## Finding the right strain along the line at right angles to a shortest lattice vector under uniaxial stress for a chosen electron affinity in HfSnSeS3 (single layer)

The question here is which strain along the line at right angles to a shortest lattice vector under uniaxial stress brings the electron affinity of HfSnSeS3 (single layer) to 6.316 eV, within 0.004 eV. We answer it with PBE calculations in CP2K 2026.2. The choice is limited to the settings that can actually be calculated, namely -1.6, -0.8, 0, +0.8 and +1.6 %.

To begin with, a run at 0 % gives 6.363 eV. The value is above the target, and it is not yet clear which way the setting should change. At +0.8 % the result is 6.381 eV.

The linear estimate from the last two runs is about -2.09 %. The nearest setting to that is -1.6 %, and the run there gives 6.317 eV. That is within the tolerance, so the search ends here after three runs.